## Screening crystals that contain lithium for a chosen value of the effective electron mass

Here the search runs over 11 crystals that contain lithium, seeking an effective electron mass of 2.71 mₑ within 0.10 mₑ. We compute one candidate at a time, with AM05 in Quantum ESPRESSO 7.5. Before these calculations, the structures were relaxed using PBEsol, which is not the method used for the values here.

Earlier calculations give the following values of band gap for the candidates.

```
candidate           band gap (eV)
NaLiN2O6 (R-3)              3.042
LiBe2BO3F2 (R32)            6.391
NaLiAs2Se4 (Cm)             0.543
NaLi5P2 (P3m1)              0.864
LiH2N (I-4)                 3.362
Cs2LiGaCl6 (Fm-3m)          2.552
NaLi5As2 (P3m1)             0.782
Li2CuBr3 (P-3m1)            2.039
KLiTa2O6 (R3)               4.590
LiAsSe2 (Cm)                0.382
NaLiTa2O6 (R3)              4.566
```

We choose with a rule drawn from earlier results for crystals that contain lithium: a larger band gap mostly means a larger effective electron mass.

The first candidate is NaLi5P2, with an effective electron mass of 0.35 mₑ. The value is below the target, so we turn to a crystal with a larger band gap. For KLiTa2O6, at 4.590 eV, the result is 2.66 mₑ. Since the result lies within the tolerance, this is the crystal sought and no further candidates need checking.